The goal is a band gap of 2.7 eV, within 0.2 eV, and the candidates are 10 crystals that contain chlorine. Calculations with PBE in VASP are done for one candidate at a time.

Earlier calculations give the formation energy of each candidate, as listed below.

```
candidate            formation energy (eV/atom)
Na4AgCl5 (Immm)                           -1.56
Ag2Au3BrCl4 (R3m)                         -0.12
Rb2SnCl6 (Fm-3m)                          -1.52
Li2NCl (P-6m2)                            -1.02
K4I3Cl (Pm-3m)                            -1.66
K3Mn2Cl7 (I4/mmm)                         -1.56
CsPbI2Cl (P4/mmm)                         -1.27
Cs2Sn2Br3Cl3 (Pmmm)                       -1.40
Cs3KTa2Cl12 (P-4m2)                       -1.67
Cs4PbCl6 (R-3c)                           -1.81
```

Since earlier results for crystals that contain chlorine mostly pair a higher formation energy with a smaller band gap, the formation energy of each candidate serves as a guide to its band gap.

The search begins with Cs2Sn2Br3Cl3. Its band gap is 0.6 eV. This is too low, so the next candidate has a lower formation energy: Cs4PbCl6, whose formation energy is -1.81 eV/atom. It gives 4.3 eV. A straight line through the last two results puts the target at a formation energy of about -1.63 eV/atom. Of the candidates left, K4I3Cl comes nearest, at -1.66 eV/atom, and it gives 4.0 eV. The result is above the target. We therefore move to a crystal with a higher formation energy, namely Rb2SnCl6 (-1.52 eV/atom), which gives 2.5 eV. Rb2SnCl6 meets the target with 2.5 eV, after four runs.